### Screening crystals of space group Amm2 that contain oxygen for a given band gap

One candidate at a time, revTPSS calculations in VASP 6.6.1 give the band gap of 8 crystals of space group Amm2 that contain oxygen, until one reaches 2.27 eV within 0.09 eV. The geometries come from an earlier relaxation with r2SCAN. For every candidate, the mean atomic mass is known in advance:

| candidate | mean atomic mass (u) |
|---|---|
| Na3TaNb2O9 | 39 |
| MgZn2CdO4 | 41 |
| Ba3ZrTi2O9 | 50 |
| Ba2NbBiO6 | 67 |
| WMoO5 | 51 |
| WMoS3O | 65 |
| MgCd3O4 | 53 |
| K2TaNbO6 | 45 |

Among crystals of space group Amm2 that contain oxygen, a higher mean atomic mass has mostly gone with a smaller band gap in earlier results, and the search uses this. Starting with WMoO5, we obtain a band gap of 0.00 eV. Since the value falls short of the target, Na3TaNb2O9 follows, with a lower mean atomic mass of 39 u. It yields 2.20 eV. The search stops here, since this crystal meets the requirement. It took two runs.